Question: at which pressure does the lattice parameter a of Al2O3 (R-3c) reach 4.636 Å, within 0.004 Å? Answered with rigid-ion Morse calculations in LAMMPS. The available settings are 0, 5, 10 and 15 GPa, and no runs can be made at other values.

Run 1 at 0 GPa yields 4.711 Å.

Current value: too high. It is known that pressure usually shortens the lattice parameters. This points to 5 GPa as the next setting, and it gives 4.685 Å.

Drawing a straight line through the last two results gives about 14.4 GPa. 15 GPa is the nearest setting and yields 4.637 Å.

This meets the target within the tolerance, and no further runs are needed.